Problem: find the thickness of a film with (11-20) faces for which the mean nearest-neighbour distance of MoC (WC type) equals 2.064 Å within a tolerance of 0.002 Å. Calculations use PBEsol in GPAW. Consider only 4.3, 5.8, 7.2 and 8.7 Å, since runs at any other setting are not possible here.

Start with 8.7 Å. The result is 2.113 Å. The first value is too high, and it was obtained at an end of the range. Only one direction is left. Setting 7.2 Å gives 2.101 Å. The last step went the right way but not far enough. The next run is at 5.8 Å, further on, and gives 2.078 Å. The change was in the right direction but insufficient. Continuing to 4.3 Å gives 2.063 Å. The value is accepted. In total, four runs were made.